### Screening crystals that contain arsenic for a target mean nearest-neighbour distance

Task: among 11 crystals that contain arsenic, find one with a mean nearest-neighbour distance of 1.8882 Å ± 0.0300 Å. Each candidate is calculated separately with r2SCAN in the unnamed code. Already available for every candidate is its mean atomic mass:

```
candidate      structure  mean atomic mass (u)
Ga3InBAs5            R3m                    71
In6Sb2AsP3          P3m1                    92
Mo2BAs             P-6m2                    69
AlSb2AsP2           P3m1                    68
NiSiAs      half-Heusler                    54
AlBAs2            Pmn2_1                    47
AlIn4As2P3           R3m                    73
RbAsF6               R-3                    34
AlAsO4               I-4                    28
Ga3InAs4            Amm2                    78
LaPd2AsP            I4mm                    92
```

Earlier results for crystals that contain arsenic show that those with a higher mean atomic mass mostly have a larger mean nearest-neighbour distance. This guides the choice of candidates.

The calculation for Ga3InBAs5, the first candidate, yields 2.3637 Å. The value exceeds the target, so the next candidate has a lower mean atomic mass. RbAsF6, at 34 u, gives 1.8934 Å. This is the crystal that was looked for. Total: two runs.